# Finding the biaxial strain in the (001) plane at which YScSi2O7 (C2) reaches a chosen minimum direct gap

Using the unnamed code and PBEsol, we search for the biaxial strain in the (001) plane at which YScSi2O7 (C2) reaches a minimum direct gap of 4.67 eV within 0.02 eV. Calculations are available only at the following settings: 0, +1.2, +2.4 and +3.6 %.

Starting at +3.6 %, the calculation yields 4.52 eV. Our first choice was an extreme setting, and it produced a value that is too low. Only one side of the range is left to search. Running +2.4 % gives 4.66 eV. With this result inside the tolerance, the search ends after two runs.